We are looking for a crystal among 10 crystals of space group Fmm2 whose net spin moment per atom is 0.15 μB, give or take 0.03 μB. Each candidate is calculated separately with LDA in SIESTA 5.4.2. Before running these calculations, we relaxed all structures with PBE.

For each candidate, the density of states near the Fermi level is known from previous calculations:

```
candidate,DOS within 0.2 eV of the Fermi level (states/eV per atom)
CoNiCu,1.3
MnCoNi2B2,0.9
FeNi3B2,0.8
FeCo3B2,1.1
FeCoNi2B2,1.0
MnFe4Co2,1.1
CoNi3B2,0.8
FePt3B2,0.8
FePd3B2,0.7
CoNi2PtB2,0.7
```

For crystals of space group Fmm2, earlier results suggest that the density of states near the Fermi level and the net spin moment per atom rise together: a higher density of states near the Fermi level mostly means a larger net spin moment per atom. The choice of candidate follows this rule.

The search begins with MnFe4Co2. Its net spin moment per atom is 1.96 μB.

Since the result is too high, the next candidate should have a lower density of states near the Fermi level. We take CoNi2PtB2 (0.7 states/eV per atom) and get 0.13 μB.

This crystal meets the target of 0.15 μB within the tolerance, so we stop after two runs.